## Finding the thickness of a film with (111) faces that gives Mg2Sn (antifluorite) the ionisation energy we want

So, for Mg2Sn (antifluorite): which thickness of a film with (111) faces brings its ionisation energy to 3.213 eV, to within 0.020 eV? We'll work it out with PBE, using SIESTA 5.4.2. We can only run it at 3.9, 7.9, 11.8 and 15.7 Å, so those are the settings to pick from.

We start at 15.7 Å and get 2.994 eV. Here the first run already used the outermost setting and landed too low. With only one side left to try, we take 11.8 Å, and the result is 3.058 eV.

We're getting closer, but we need to go further. At 7.9 Å we get 3.209 eV. This result meets the target within the tolerance, and with three runs made, we're finished.

Putting all of those runs in one place, in order, gives the following table.

```
thickness (Å)  ionisation energy (eV)
15.7                            2.994
11.8                            3.058
7.9                             3.209
```